This section determines the biaxial strain in the (0001) plane at which MoS2 (P6_3/mmc) has an effective electron mass of 0.83 mₑ, within 0.01 mₑ, using non-SCC DFTB+LJ in DFTB+ 25.1. Structural relaxation preceded the calculations and was done with PBE+D3(BJ). Only the following settings are available for the runs: -1, 0, +1 and +2 %.

A first run at -1 % results in 0.97 mₑ. A value that is too high, from a first run at an extreme setting, leaves settings on one side only. Next in line was +1 %, which gave 0.86 mₑ. The last two runs, joined by a straight line, point to about +1.5 %. Taking the nearest setting, +2 %, gives 0.83 mₑ. The target of 0.83 mₑ is met within the tolerance, and no further runs are needed.